The aim was to find the biaxial strain in the (11-20) plane at which the minimum direct gap of YAlO3 (P6_3/mmc) reached 3.707 eV, within 0.020 eV. This was determined by calculations with PBEsol in Quantum ESPRESSO. The crystal structures had been relaxed beforehand with PBE. The calculations were restricted to 0, +1.5, +3 and +4.5 %, and no other settings were available.

A first calculation was carried out at +4.5 % and gave 3.446 eV. Because the opening run sat at an extreme of the range and its result fell short of the target, the search continued from the one side left open. Setting +3 % was tried next and yielded 3.580 eV.

The last two results, joined by a straight line, pointed to roughly +1.6 %. Since +1.5 % was the nearest available setting, the run was made there, giving 3.698 eV. This met the target of 3.707 eV within the tolerance, and no further runs were made.